To establish the share of Zr replaced by Hf at which the volume per atom of Zr3O (R-3c) equaled 17.058 Å³ to within 0.040 Å³, a series of PBEsol calculations was run in VASP 6.6.1. Only the settings 0, 33.3, 50, 83.3 and 100 % were available for the calculations.

At 100 %, the initial run resulted in 16.653 Å³. An extreme setting was used first, and its result was too low. This left settings on one side only. Of these, 83.3 % was calculated next, with a result of 16.786 Å³. A linear estimate from the last two runs placed the target near 49 %. The run at 50 %, the closest available setting, yielded 17.050 Å³. This met the target of 17.058 Å³ within the tolerance, completing the search after three runs.